Question: at which biaxial strain in the (001) plane does the in-plane stress of Al2NiRu (P4/mmm) reach -3.418 GPa, within 0.600 GPa? Calculations with MACE-MPA-0 in MACE answer it. Runs are possible only at -1.6, -0.8, +0.8 and +1.6 %.

The first run, at +0.8 %, gives 2.938 GPa.

Because more stretching needs more tensile stress, a value that is too high calls for a step toward -0.8 %. That run yields -3.021 GPa. With this result inside the tolerance, the search ends. It takes two runs in all.